Finding the strain along [0001] under uniaxial stress that gives Ge3N4 (P6_3/m) a chosen volume per atom

For Ge3N4 (P6_3/m), a volume per atom of 12.87 Å³ is targeted, with a tolerance of 0.02 Å³. The strain along [0001] under uniaxial stress is varied, and each setting is calculated with PBE in SIESTA. The search is restricted to -1.5, 0, +1.5 and +3 %, since runs are possible at these settings alone.

The initial setting is +1.5 %. It gives 13.09 Å³. The last result was too high. The correction follows from the fact that stretching a crystal usually gives it more volume. The next run was made at 0 %. This gave 12.97 Å³. Drawing a straight line through the last two points places the target near -1.3 %. At -1.5 %, the nearest setting, the result is 12.86 Å³. The result meets the target of 12.87 Å³ within the tolerance. No further run is needed, and the search ends after three runs.